The task is to find a crystal with an effective electron mass of 0.39 mₑ, within 0.01 mₑ, among 12 crystals that contain indium. Calculations run one by one with SCAN in VASP 6.6.1. Geometry relaxation was done separately, using PBEsol.

For each candidate, the minimum direct gap is already known from earlier calculations. The values are:

```
candidate   structure  minimum direct gap (eV)
GaInBi2O6       P-6m2                      2.2
ZnIn2Se4         Aem2                      1.3
AlGa2InO6       P-3m1                      2.8
Ga2InN3          P3m1                      0.7
Al2Ga3InN6         Cm                      2.1
InAlSb2        Pmn2_1                      0.6
ScAlGaInS6         R3                      2.2
ScInN2            R3m                      1.7
Y5InN6           C2/m                      1.8
GaIn3O6            R3                      2.1
ScAl2In3N6         Cm                      1.7
SrIn2P2      P6_3/mmc                      0.7
```

For crystals that contain indium, earlier results link minimum direct gap and effective electron mass. A larger minimum direct gap mostly means a larger effective electron mass. The next candidate is chosen on that basis. Y5InN6 is calculated first. It gives 0.32 mₑ. The result is below the target. GaInBi2O6 has a larger minimum direct gap (2.2 eV) and is tried next. It gives 0.39 mₑ. This is the crystal the search was for. The search ends.